## Al2SbAs (R3m): finding the share of As replaced by P that gives the wanted mean nearest-neighbour distance

Here we look for a share of As replaced by P that brings the mean nearest-neighbour distance of Al2SbAs (R3m) to 2.49 Å. The tolerance is 0.01 Å. The runs use PBEsol in VASP 6.6.1. Only a fixed set of settings can be run: 0, 25, 50, 75 and 100 %.

Our first setting is 0 %. It gives 2.52 Å. Since the first setting was at the end of the list and gave a value that is too high, the remaining settings all lie on one side. We take 50 %. The result is 2.47 Å.

Using a straight line through the last two runs, we expect the target near 30 %. The closest setting is 25 %, and it gives 2.49 Å. The search ends here, after three runs, since this result meets the target within the tolerance.